The workflow varies the strain along [100] under uniaxial stress for ScTaO4 (I-4m2). It stops when the calculated band gap is within 0.010 eV of 2.617 eV. All runs use PBEsol in VASP. Only the settings -3, -1.5, 0, +1.5 and +3 % are available for runs.

A first calculation is made at 0 %. It returns 2.674 eV. The result lies above the target. The direction of change is not yet known. The next run, at +3 %, gives 2.576 eV. A linear estimate from the last two runs puts the target near +1.7 %. The closest setting that can be used is +1.5 %. It gives 2.621 eV. The result matches the target of 2.617 eV within the tolerance. No further runs are needed.